**Sc2AlIn3N6 (P1): pressure needed for a chosen lattice parameter c**

The question is at which pressure the lattice parameter c of Sc2AlIn3N6 (P1) comes to 6.354 Å, within 0.006 Å. It is settled by PBEsol calculations run in SIESTA. Runs are possible only at 0, 2.5, 5 and 7.5 GPa.

First run at 0 GPa gives 6.473 Å. Pressure usually shortens the lattice parameters. With the current value too high, that points to 2.5 GPa, which gives 6.430 Å.

The last two runs give a linear estimate of about 6.9 GPa. Nearest available: 7.5 GPa, with 6.352 Å. The search ends with this run, as the result lies within the tolerance.